# Biaxial strain in the (001) plane and the mean nearest-neighbour distance of HfTi2VO8 (Cm)

This section determines, by SevenNet-0+D3(BJ) calculations in SevenNet, the biaxial strain in the (001) plane for which the mean nearest-neighbour distance of HfTi2VO8 (Cm) is 1.8929 Å, within 0.0020 Å. No settings other than -3, -1.5, 0, +1.5 and +3 % are accessible to calculation.

The search begins at 0 %, where the result is 1.8824 Å.

At this stage the result was too low. It is known that stretching a crystal usually moves its atoms apart. Accordingly, the search moved to +1.5 %, where the calculated value was 1.8940 Å. This result lies within the tolerance, and the search ended.